Question: at what share of Ti replaced by Zr does the lattice parameter c of TiO2 (I4_1/amd) reach 10.5017 Å, within 0.0500 Å? I answered this with PBE calculations in the unnamed code. Only 0, 25, 50, 75 and 100 % can be run, and nothing in between.

First run, at 0 %: 9.7008 Å. Too low at the extreme setting means the remaining settings are all on one side. The next run uses 25 % and returns 10.0180 Å. Right direction, too short. Going further, to 75 %, gives 10.5349 Å. The target was 10.5017 Å, and this result is within the tolerance, which ends the search. The exact value 10.5017 Å lies at about 71.8 %, by interpolation between runs.

All runs described above, in the order they were made:

```
share replaced (%)    c (Å)
0                    9.7008
25                  10.0180
75                  10.5349
```